Screening of crystals that contain aluminium by minimum direct gap

Among 10 crystals that contain aluminium, a crystal with a minimum direct gap of 1.289 eV, within 0.200 eV, is sought. Calculations with rSCAN in GPAW 26.7.0 are carried out for one candidate after another. The crystal structures had been relaxed with PBEsol before these calculations.

Below, the mean atomic mass, already known for every candidate, is listed.

```
candidate,mean atomic mass (u)
Al2O3 (R-3c),20.4
LiAlO2 (P4_12_12),16.5
Al3Ga2InSb6 (Cm),88.8
AlGaIn2As4 (Pmm2),78.3
Al4SbAs2P (Cm),51.3
Al3Ga3AsP5 (P3m1),43.3
AlBN2 (P3m1),16.5
LaYAl2O6 (R32),37.8
AlGaSbAs (P3m1),73.3
HgAl2Se4 (I-4),81.5
```

A trend known from earlier results for crystals that contain aluminium was used: a higher mean atomic mass mostly goes with a smaller minimum direct gap.

The first candidate is AlBN2, and its minimum direct gap comes out as 5.473 eV.

With the result too high, AlGaSbAs is taken next, as its mean atomic mass of 73.3 u is higher. It gives 0.704 eV.

The last value lies below the target. Moving to a lower mean atomic mass, Al4SbAs2P (51.3 u) is calculated, and 1.306 eV is obtained.

The target of 1.289 eV is matched within the tolerance by this crystal, and the search was closed after three runs.